### Finding the shear strain between [110] and [001] that gives MgS (rock salt) a target minimum direct gap

The aim is to find the shear strain between [110] and [001] that brings the minimum direct gap of MgS (rock salt) to 3.54 eV, within 0.01 eV. Each run is a PBEsol calculation in Quantum ESPRESSO. For reference, the available settings are 0, +1.5, +3 and +4.5 %, and no others.

At 0 %, the first calculation yields 3.69 eV. A value above the target at the outermost setting leaves settings on one side only. The next, +1.5 %, yields 3.62 eV. From the last two runs, a linear estimate gives roughly +3.2 %. The next run is at +3 %, the nearest available setting, with a result of 3.54 eV. The result meets the target within the tolerance, which ends the search after three runs.